In this example we wanted to know at which strain along [010] under uniaxial stress the uniaxial stress of GaInO3 (Cm) reached 2.3 GPa, within 0.3 GPa. We answered this with PBEsol calculations in VASP. We restricted ourselves to -1.5, -0.75, +0.75 and +1.5 %, because no calculations could be carried out at any other setting.

At −0.75 %, the first calculation gave −1.4 GPa.
We were too low at this stage. Since more stretching needs more tensile stress, we moved to +0.75 %, on the side that should correct this. That run gave 1.3 GPa.
From the last two points, a straight line gave about +1.31 % for the target. The nearest available setting was +1.5 %. It gave 2.5 GPa.
This met the target of 2.3 GPa within the tolerance, so we stopped.